## Crystals that contain zirconium screened for a target refractive index

The goal is a refractive index of 2.523, within 0.020, and the candidates are 14 crystals that contain zirconium. Calculations with PBEsol in the unnamed plane-wave code are done for one candidate at a time.

The following table gives the band gap of the candidates, based on earlier calculations.

```
candidate   structure  band gap (eV)
BaZr2PbO6        Pmm2          3.364
Zr2GeSnO8         I-4          3.499
ZrO2         P4_2/mnm          3.587
Zr2TiSiO8        Cmm2          2.192
Zr2HfTiO8        Amm2          2.799
NaZr2BiO6          R3          3.200
Ba2ZrTiO6        Amm2          2.774
Cs2ZrCl6        Fm-3m          3.626
ZrSi7C8            Pm          1.497
ZrSiO4       I4_1/amd          4.697
BaSrZr2O6       I-42m          3.542
ZrHfO4         P4/mmm          3.293
Zr2HfN4         I-42d          1.440
Zr2HfSi3N8         Pm          1.998
```

In earlier results for crystals that contain zirconium, the band gap and the refractive index mostly move in opposite directions, so that a larger band gap tends to mean a lower refractive index. The candidates are picked with this in mind.

The search begins with Zr2GeSnO8. Its refractive index is 2.265.

That is too low. A candidate with a smaller band gap is needed, so Ba2ZrTiO6 (2.774 eV) comes next and gives 2.282.

This is too low, so the next candidate has a smaller band gap: Zr2HfSi3N8, whose band gap is 1.998 eV. It gives 2.514.

This crystal meets the requirement, and the search ends here.